## Searching crystals of space group C222 for a chosen formation energy

We have 13 crystals of space group C222 and want one whose formation energy is -2.41 eV/atom, plus or minus 0.09 eV/atom. One candidate at a time, we calculate it with PBEsol in GPAW.

From earlier calculations, we already know the mean nearest-neighbour distance of each candidate:

```
candidate  mean nearest-neighbour distance (Å)
Ta2NbGe6                                  2.65
TiMo2Si6                                  2.52
NiAuSn8                                   2.71
Al2B4P5N                                  1.91
Be2CdTe3                                  2.53
CoCuSn8                                   2.67
Ti2SnO6                                   1.82
AuPdSn8                                   2.79
Nb3Si4As2                                 2.57
Hf2GeO6                                   1.84
Al4Pt2W3                                  2.64
In3As2P                                   2.58
HfW2Si6                                   2.55
```

The choice is guided by earlier results for crystals of space group C222, in which a larger mean nearest-neighbour distance mostly came with a higher formation energy.

For the first run we take TiMo2Si6 and get -0.61 eV/atom.

The result is above the target, so we pick a crystal with a smaller mean nearest-neighbour distance, namely Ti2SnO6 at 1.82 Å, and get -2.43 eV/atom.

That meets the target of -2.41 eV/atom within the tolerance, so this crystal is the answer. The search took two runs.